Which of the crystals that contain hafnium has the wanted volume per atom

This entry searches 11 crystals that contain hafnium for one with a volume per atom of 15.49 Å³, allowing 0.30 Å³. I calculate candidates in turn with r2SCAN, using VASP.

Here is the mean atomic mass of each candidate, known beforehand.

```
candidate,structure,mean atomic mass (u)
HfPtSi,half-Heusler,133.89
ZrHfAlN3,P3m1,56.45
HfTi5Cr2N8,I4/mmm,39.62
ZrHfTi2Si4Ge4,C2,64.03
NaLaZrHfO6,Cm,52.76
Hf2TaNbN4,P3m1,85.86
LiLaHfTiO6,F-43m,46.82
ZrHfSi2O8,Immm,37.82
Hf2P,P-62m,129.32
YSc3ZrHfO10,Cm,40.84
Hf2SeN2,Immm,92.79
```

For crystals that contain hafnium, earlier results suggest that a higher mean atomic mass mostly goes with a larger volume per atom, and the choice of candidates follows this.

Starting with Hf2TaNbN4, the volume per atom is 11.05 Å³. Too low, so I pick Hf2P, whose mean atomic mass is higher at 129.32 u. Its result is 17.70 Å³. Above target. The next choice is Hf2SeN2, with a lower mean atomic mass of 92.79 u, giving 17.34 Å³. Summary after three runs: the search found no crystal. With 15.49 Å³ as the target, the search rule and the results in hand place the wanted mean atomic mass between 85.86 u and 92.79 u, and no remaining candidate has a value there. The closest result was 17.34 Å³, for Hf2SeN2.